We searched 10 crystals with the zinc-blende structure for one with a bulk modulus of 143.4 GPa, within 4.0 GPa. Each candidate was calculated in turn with PET-OMAD-S in UPET.

For each candidate, the mean nearest-neighbour distance is known from earlier calculations, as shown in the following table.

\begin{tabular}{lr}
\hline
candidate & mean nearest-neighbour distance (Å) \\
\hline
MgO & 1.983 \\
ZnO & 1.971 \\
HgTe & 2.824 \\
AgI & 2.799 \\
CuBr & 2.419 \\
ScN & 2.095 \\
CdSe & 2.634 \\
GeSn & 2.646 \\
InN & 2.161 \\
PdTe & 2.586 \\
\hline
\end{tabular}

Among crystals with the zinc-blende structure, a larger mean nearest-neighbour distance mostly goes with a lower bulk modulus, according to earlier results. This trend guided the search.

We began with HgTe, which gives 37.4 GPa. The result falls short of the target. ScN, with its smaller mean nearest-neighbour distance of 2.095 Å, gives 142.0 GPa. This is the crystal that was sought.